Worked solution: matching the maximum gap near the Fermi level of BaSrTi2O6 (P4mm) by choice of share of O replaced by N

I want the share of O replaced by N at which BaSrTi2O6 (P4mm) has a maximum gap near the Fermi level of 1.370 eV, to within 0.060 eV. To find it, I run r2SCAN calculations in VASP 6.6.1. For the calculations, I am limited to 0, 4.17, 8.33 and 16.67 %.

A first run at 0 % yields 2.243 eV.

Starting from the extreme setting gave a value that is too high, so I move inward to 4.17 %. The result is 1.553 eV.

Still not far enough. I move on to 8.33 % and obtain 1.404 eV.

That is close enough to the target of 1.370 eV, and I stop.